For BP (wurtzite), the question was at which pressure its elastic constant C12 would equal 86.87 GPa, within 1.00 GPa. It was answered with PBEsol calculations run in Quantum ESPRESSO 7.5. No runs were possible at settings other than 0, 2, 4 and 8 GPa.

The starting point was 4 GPa, where the value came out as 75.06 GPa. The value was below the target. With only one run the direction was unknown, so a second run followed at 8 GPa, giving 86.67 GPa. This met the target within the tolerance. In all, two runs were made.